### Finding the pressure that gives CaS (rock salt) the mean nearest-neighbour distance I want

The aim is to locate the pressure for which the mean nearest-neighbour distance of CaS (rock salt) comes to 2.824 Å within 0.002 Å, using PET-MAD-S 1.6 in UPET. Runs are only possible at 0, 0.5, 1, 1.5 and 2 GPa, so the answer has to come from one of those settings.

The search begins at 1 GPa, which gives 2.838 Å.

The value so far is too high, and since pressure usually brings the atoms closer together, the next setting to try is 2 GPa, which gives 2.823 Å. That meets the target within the tolerance, so we can stop here.